At which share of Ga replaced by In does the band gap of ScAl2Ga3N6 (Cm) reach 1.3 eV, within 0.1 eV? To answer this, we ran PBEsol calculations in VASP. We only have calculations at 0, 33.3, 66.7 and 100 %, so those are the settings to choose from.

The first run, at 66.7 %, gives 1.6 eV. This is too high. A single run can't tell us which way to move, so the next run is at 0 %, giving 2.7 eV. A linear estimate from the last two runs points to about 85 %. We use 100 %, the closest setting available, and get 1.3 eV. That counts as a match for the target, and the search ends here after three runs.